Question: at which biaxial strain in its plane does the effective hole mass of GeS (single layer) reach 0.235 mₑ, within 0.006 mₑ? I answer it with WC calculations in GPAW. Structure relaxation was done earlier, with PBEsol. My calculations are restricted to -1.2, 0, +1.2 and +2.4 %, so the answer has to come from those runs.

First run at 0 %: 0.191 mₑ. Too low, and the direction is unknown after one run. Second run at +2.4 %: 0.280 mₑ. The linear estimate from the last two runs is about +1.2 %. Nearest setting available: +1.2 %. Result: 0.232 mₑ. That is within the tolerance, so I stop here after three runs.

The table below gives every run in the order it was made.

| strain (%) | hole mass (mₑ) |
|---|---|
| 0 | 0.191 |
| 2.4 | 0.280 |
| 1.2 | 0.232 |